Finding a crystal with a set density among crystals of space group P-3m1

The question was which of 16 crystals of space group P-3m1 has a density of 10.08 g/cm³, within 0.50 g/cm³. We calculated the density for one candidate at a time with PBE in the unnamed plane-wave code.

We used the known mean atomic mass of the candidates, listed here.

| candidate | mean atomic mass (u) |
|---|---|
| NiCu5 | 63 |
| InB2As3 | 60 |
| Nb2As3 | 82 |
| Hf2SiO4 | 64 |
| Li3Si2 | 15 |
| GaIr5 | 172 |
| Ti2BiO3 | 59 |
| TaH4 | 37 |
| TaSi | 105 |
| Be3Au2 | 84 |
| Zn3BH9 | 17 |
| W3C2 | 115 |
| Hg3F2 | 128 |
| Cd2HgO3 | 79 |
| Hf7S | 160 |
| Cu2Sn | 82 |

Earlier results for crystals of space group P-3m1 showed that those with a higher mean atomic mass mostly have a higher density. This guided the choice of candidates. The first candidate was Zn3BH9, and its density came out as 3.55 g/cm³. The result fell short of the target, so we went to Cd2HgO3, whose mean atomic mass of 79 u is higher. It gave 9.35 g/cm³. The last two results, on a straight line, pointed to a mean atomic mass of about 87 u. Among those left, Be3Au2 (84 u) was nearest. Its result was 9.94 g/cm³. This was the crystal we were looking for, so the search ended after three runs.